The question is this. At which pressure does the lattice parameter c of Mg2SeS (P3m1) reach 6.59 Å, within 0.01 Å? Calculations with PBE in VASP will answer it. Only the settings 0, 1, 2 and 4 GPa can be computed. Values between them are not available.

The search starts at 4 GPa, which gives 6.50 Å. So far the result is too low. It is known that pressure usually shortens the lattice parameters. The search therefore moves to 1 GPa. The value there is 6.63 Å. A straight line through the two latest results suggests about 1.9 GPa. Since 2 GPa is the nearest setting, we run there. It gives 6.59 Å. The target of 6.59 Å is thus met. The search required three runs.